## The electron affinity of MoSeS (single layer) as a function of biaxial strain in its plane: locating the target

The question for MoSeS (single layer) is at which biaxial strain in its plane its electron affinity reaches 4.202 eV, within 0.040 eV. We are answering it with HSE06@PBE calculations in GPAW. All geometries come from an earlier relaxation with PBEsol. Only 0, +1.2, +2.4 and +4.8 % are open to us as settings for the runs.

Starting from 0 %, we get 3.418 eV.

A value that is too low from the very end of the range narrows things down to one side. Our next run therefore used +2.4 %, and it returned 3.833 eV.

A linear estimate from the last two runs points to about +4.5 %. The nearest available setting is +4.8 %, and it gives 4.209 eV.

This is close enough to the target of 4.202 eV, and we stop after three runs.